Search over biaxial strain in the (001) plane for a set density of HfWO4 (Cmmm)

The question is which biaxial strain in the (001) plane brings the density of HfWO4 (Cmmm) to 9.78 g/cm³, within 0.02 g/cm³. Calculations with PBE in CP2K 2026.2 answer it. The set of possible settings is limited to -2.4, -1.2, 0, +1.2 and +2.4 %.

The first run, at 0 %, gives 9.82 g/cm³.

The value so far is too high. It is known that stretching a crystal usually lowers its density. This points to +1.2 %. The run there gave 9.72 g/cm³.

Settings 0 % and +1.2 % are neighbours. Their results enclose 9.78 g/cm³. Neither is within the tolerance. The nearest result belongs to 0 %: 9.82 g/cm³. A linear estimate gives about +0.5 %.